Task: among 15 crystals that contain tin, find one whose formation energy is −2.685 eV/atom, within 0.070 eV/atom. The formation energy comes from PBE+U calculations in VASP, done one at a time. The candidates and their known mean atomic masses are as follows.

| candidate | structure | mean atomic mass (u) |
|---|---|---|
| Sr11Eu3Sn3P12 | R3 | 74.1 |
| Mn3Fe4SnO12 | C2/m | 34.9 |
| Co3Sn2O8 | P2_1/c | 41.7 |
| FeAgSnO4 | Pmc2_1 | 49.5 |
| CsCrSn3O8 | Cm | 51.5 |
| EuHgSnSe4 | Ama2 | 112.4 |
| CaCr2SnO6 | C2 | 35.9 |
| SrCoSn2O6 | C2/c | 48.0 |
| Nd2EuPd5Sn5 | C2/m | 120.5 |
| MnFe3SnO7 | P6_3 | 37.8 |
| NaFe2SnF9 | C2/c | 32.6 |
| Sr3MnSnO6 | R-3c | 48.4 |
| Cr3Sn4PbO12 | Im-3 | 51.5 |
| MnCrSnO4 | P2_12_12_1 | 41.4 |
| CaVSnO5 | C2/c | 36.2 |

Among crystals that contain tin, a higher mean atomic mass mostly goes with a higher formation energy, according to earlier results. The search uses this as a guide.

First comes Mn3Fe4SnO12, with a formation energy of −1.730 eV/atom. The result is above the target. A crystal with a lower mean atomic mass is next, NaFe2SnF9 at 32.6 u, and it gives −2.705 eV/atom. This crystal is the one that was looked for, and the search ends after two runs.